## Searching among crystals of two elements for a given density

Here we search 11 crystals of two elements for a density of 1.99 g/cm³, allowing 0.40 g/cm³ either way. Every calculation is a PBE0 run in VASP, made for one candidate before moving on. Each candidate's mean atomic mass is available in advance, and the values are set out below.

```
candidate,structure,mean atomic mass (u)
BaTe,zinc blende,132.47
ZrS2,CdI2 type,51.78
CuAu,P4/mmm,130.26
PtSe,WC type,137.03
MnSi,CsCl type,41.51
ZnSe,zinc blende,72.18
NaI,CsCl type,74.95
HfS2,CdI2 type,80.87
SiS2,Ibam,30.74
KBr,rock salt,59.50
HfGe,CsCl type,125.56
```

In earlier results for crystals of two elements, those with a higher mean atomic mass have mostly had a higher density, so we choose candidates with this in mind.

Starting with HfGe, the calculation gives 11.11 g/cm³.

Too high, so a lower mean atomic mass is wanted. We take MnSi (41.51 u), which yields 6.57 g/cm³.

That is too high, so we turn to a crystal with a lower mean atomic mass: SiS2, whose mean atomic mass is 30.74 u. It gives 2.10 g/cm³.

So this is the crystal we were seeking, and no further candidates need be examined.